# Which of the crystals that contain sulfur has the required effective hole mass?

Worked exercise: from a list of 17 crystals that contain sulfur, identify one with an effective hole mass of 1.46 mₑ, give or take 0.05 mₑ. The calculations use PBE in Quantum ESPRESSO and are done one by one.

For each candidate the band gap has been calculated before, and the values are listed in the table.

```
candidate   structure  band gap (eV)
Mg5Te2SeS2      I-4m2           1.87
Cd2SO4           P2/c           1.74
Al2SeS         Pmn2_1           1.77
Al2CuAgS4         I-4           1.56
Zn4CdSeS4         R3m           0.70
Zn4CdTe4S        Imm2           0.88
Mg4ZnS5          C2/m           1.87
K2TaAgS4         Fddd           2.48
Sc3BePS4        P-43m           1.32
Sc2SO2         I4/mmm           1.74
NaLiTaNbS6         R3           0.94
Zn2SeS          P-4m2           1.48
Zn3TeSeS         Imm2           0.98
Rb2TaAgS4        Fddd           2.54
KNbS3             R3m           0.52
MgCd3SeS3         R3m           0.95
Li3PS4          I-42m           2.78
```

We are guided by earlier results for crystals that contain sulfur: within this group, a larger band gap mostly goes with a larger effective hole mass.

Take Sc2SO2 first. Its calculated effective hole mass is 0.64 mₑ.

The target has not been reached, and so the next choice is Li3PS4, with a larger band gap (2.78 eV). This gives 1.44 mₑ.

That matches the target of 1.46 mₑ, so this crystal is the one sought.